# Candidates among crystals that contain aluminium for a specified shear modulus

This brief looks among 10 crystals that contain aluminium for one with a shear modulus of 110 GPa, with a tolerance of 3 GPa. Runs use optB88-vdW in CP2K 2026.2, one candidate at a time. Known volumes per atom from earlier calculations, one per candidate:

| candidate | structure | volume per atom (Å³) |
|---|---|---|
| Al2SbAs | R3m | 26.83 |
| GaAlAs2 | P-4m2 | 23.83 |
| AlGa3Sb3P | R3m | 27.81 |
| Al3GaSb3P | R3m | 27.65 |
| InAlN2 | P3m1 | 13.34 |
| AlRu | CsCl type | 13.56 |
| AlP | zinc blende | 20.83 |
| YScAlN3 | P3m1 | 11.54 |
| AlGa2As2P | I-4m2 | 22.87 |
| AlGaSbP | Pmm2 | 25.30 |

I rely on a trend from earlier results for crystals that contain aluminium: those whose volume per atom is larger mostly have a shear modulus that is lower. Starting with AlGa3Sb3P, I obtain 31 GPa. The result is below the target. Next is YScAlN3, whose volume per atom is smaller at 11.54 Å³. It gives 108 GPa. The result is close enough to 110 GPa. I take this crystal as the answer.